# On the choice of pressure that gives RhRu (C2) a desired density

We ask what pressure brings the density of RhRu (C2) to 12.844 g/cm³, allowing a deviation of 0.030 g/cm³. The answer is sought through calculations with PET-OMAD-S in UPET 0.3.1. Only the settings 0, 4, 8, 12 and 16 GPa are open to calculation, which means that the value in question has to be located within this fixed set.

A first calculation at 0 GPa yields 12.664 g/cm³. It is known that pressure raises the density. With the current value too low, this fixes the side on which the search must continue, and the run with 8 GPa returned 12.986 g/cm³. The last two runs, joined by a straight line, suggest that the target is reached at about 4.5 GPa. We therefore take 4 GPa, the nearest setting, and obtain 12.826 g/cm³. The value is within the tolerance, so the search stops at this point.

A complete record of the runs, listed in the order of their execution, is given in the table below.

\begin{tabular}{lr}
\hline
pressure (GPa) & density (g/cm³) \\
\hline
0 & 12.664 \\
8 & 12.986 \\
4 & 12.826 \\
\hline
\end{tabular}